The biaxial strain in the (001) plane is sought at which Ti4H5 (P-42m) has a mean nearest-neighbour distance of 1.8969 Å (tolerance 0.0010 Å). Runs are done with PBE in Quantum ESPRESSO. The available settings are limited to -3, -1.5, 0, +1.5 and +3 %, and no runs are possible in between.

The first run, at 0 %, gives 1.8828 Å.

Status: the value is too low. It is known that stretching a crystal usually moves its atoms apart. Setting +3 % lies on the side this indicates, and its result is 1.8963 Å. That meets the target of 1.8969 Å within the set tolerance, so no further runs are needed.